# Searching among crystals of three elements for a given effective hole mass

Which of 10 crystals of three elements reaches an effective hole mass of 0.59 mₑ, within 0.02 mₑ? To answer this, the effective hole mass is calculated with WC in SIESTA 5.4.2, one candidate after another. The calculations start from crystal structures that had already been relaxed with r2SCAN. The minimum direct gap of each candidate, known from earlier calculations, is listed in the following table.

```
candidate  structure  minimum direct gap (eV)
HfWO5             Pm                      1.7
Al5BN6            R3                      4.6
Cd6TeS5           C2                      0.8
Zn3HgS4         P3m1                      0.8
PbZrO3          Amm2                      2.8
Cd5Te3Se2         Cm                      0.5
B3As2P          Imm2                      1.9
SiPbO3          Amm2                      1.3
MgZn4Te5         R3m                      1.3
Ga5As3P2        Imm2                      1.0
```

The choice of candidates is guided by earlier results for crystals of three elements, in which the effective hole mass is mostly larger where the minimum direct gap is larger.

Starting with Zn3HgS4, the calculation gives an effective hole mass of 0.49 mₑ.

The result is too low, so a candidate with a larger minimum direct gap is needed, and Ga5As3P2, at 1.0 eV, gives 0.15 mₑ.

With Ga5As3P2, the result moves away from the target rather than towards it, indicating that the minimum direct gap is not the whole story. The search continues with the remaining candidates. Because the value is below the target, B3As2P is tried next, since its minimum direct gap of 1.9 eV is larger. It returns 0.26 mₑ.

A linear estimate from the two latest results gives a minimum direct gap of about 4.6 eV for the target, and Al5BN6, which at 4.6 eV comes nearest among the remaining crystals, gives 0.69 mₑ.

The result is too high, so a candidate with a smaller minimum direct gap is needed, and PbZrO3, at 2.8 eV, gives 0.59 mₑ.

With this result, the crystal in question is identified as the one that was sought, after five runs in total.